At which pressure does the volume per atom of BaSrTi2O6 (Pm) come to 12.302 Å³, within 0.030 Å³? We answer this with calculations using PET-MAD-S 1.6 in UPET 0.3.1. Runs are possible only at 0, 1.5, 3 and 6 GPa, and the search therefore stays within this set.

At 0 GPa, the first calculation yields 12.463 Å³. The current value is too high. Since pressure lowers the volume per atom, the search moves to 3 GPa, which gives 12.177 Å³.

A linear estimate from the last two runs places the target near 1.7 GPa. We run at 1.5 GPa, the closest setting available, and obtain 12.314 Å³. This is close enough to the target of 12.302 Å³, and the protocol ends after three runs.